This section looks for the biaxial strain in the (100) plane at which the mean nearest-neighbour distance of Lu2FeCoC2 (Pmmm) is 2.002 Å, within 0.001 Å. All runs use PBEsol in the unnamed code. Calculations can be carried out only at the following settings: -1.2, 0, +1.2 and +2.4 %.

A first run at −1.2 % yields 1.984 Å.

Because stretching a crystal usually moves its atoms apart, a value that is too low indicates which side to search next. The choice is 0 %, giving 1.993 Å.

The last two runs, joined by a straight line, put the target near +1.2 %. +1.2 % is the closest available setting and gives 2.002 Å.

The search is complete, since this value is within the tolerance.